Among 11 crystals of space group Cm that contain nitrogen, the aim was a volume per atom of 14.9 Å³ to within 0.1 Å³. Each candidate was calculated in turn with PBE in VASP.

The mean atomic mass was already known for each candidate and is listed below.

```
candidate   mean atomic mass (u)
AlN                        20.49
B4As3N                     35.25
Si4N                       25.27
Al6N                       25.13
Al3In8N12                  50.76
GaN                        41.87
Al8N5                      21.99
Sc3Al13N16                 22.18
ScAl3N4                    22.74
Al4N3                      21.42
Al8N7                      20.93
```

Among crystals of space group Cm that contain nitrogen, earlier results had shown that the volume per atom was mostly larger where the mean atomic mass was higher. We used this to pick candidates.

For the first candidate, ScAl3N4, the volume per atom came out as 11.6 Å³.

This was too low, so the next candidate had a higher mean atomic mass: GaN, at 41.87 u. It gave 11.8 Å³.

Too low: the next choice was Al3In8N12, whose mean atomic mass was higher at 50.76 u. The result was 14.9 Å³.

This was the crystal being looked for, and the search ended there.